We look for the biaxial strain in the (001) plane at which the volume per atom of Ag2GePbTe4 (Ama2) reaches 31.78 Å³ within 0.04 Å³, and answer this with PET-OMat-S calculations in UPET. Calculations are possible at -2.4, -1.6, -0.8 and 0 % and at no intermediate or further settings.

The first run, at 0 %, gives 32.58 Å³.

The value so far is too high. Since stretching a crystal usually gives it more volume, the next run moves to -1.6 %, which gives 32.05 Å³.

A linear estimate from the last two runs places the target near -2.42 %. We run at -2.4 %, the closest setting available, and obtain 31.76 Å³.

This lies within the tolerance of the target, so the search ends.